We look for a crystal with a volume per atom of 32.9 Å³, within 0.8 Å³, among 12 crystals that contain indium. Each candidate is calculated separately with r2SCAN+rVV10, using VASP.

The table below gives the known mean atomic mass of every candidate.

| candidate | mean atomic mass (u) |
|---|---|
| GaInTeSe (P-3m1) | 98 |
| ScInN2 (P3m1) | 47 |
| ScInN2 (R-3m) | 47 |
| Y6ScInN8 (P2/m) | 50 |
| In2TeSe (R3m) | 109 |
| Ga2In2SbAs3 (P3m1) | 89 |
| InBi (zinc blende) | 162 |
| GaInTe2 (R3m) | 110 |
| InGe2SbSe5 (P3m1) | 86 |
| InBAsP (R3m) | 58 |
| InAgAsCl (P3m1) | 83 |
| InAs (Pa-3) | 95 |

Earlier results for crystals that contain indium show that those with a higher mean atomic mass mostly have a larger volume per atom. This trend guides the choice of the next candidate.

1. The search starts with InBi. Its calculated volume per atom is 38.1 Å³.
2. As the result exceeds the target, we turn to a crystal with a lower mean atomic mass, namely GaInTe2 (110 u), which yields 33.1 Å³.

This crystal is therefore the one that was looked for, and the search ends here.